At which biaxial strain in the (110) plane does the phonon-limited electron mobility at 300 K in the strained plane of GaP (zinc blende) come to 247 cm²/(V s), within 10 cm²/(V s)? This was determined from PBEsol calculations in Quantum ESPRESSO 7.5. Mobilities combine HSE06 bands (VASP) with GGA electron–phonon couplings (Quantum ESPRESSO). Calculations can be carried out at -0.5, 0, +0.5 and +1 % only.

At 0 %, a value of 280 cm²/(V s) is obtained.

The value is above the target. Since a single run does not show which way to go, a second one was made at -0.5 %, giving 225 cm²/(V s).

Neither -0.5 % nor 0 % gives a result within tolerance, although the target of 247 cm²/(V s) lies between them and no setting exists in between. The nearer of the two is -0.5 %, at 225 cm²/(V s). Interpolating linearly, the target would be reached at about -0.30 %.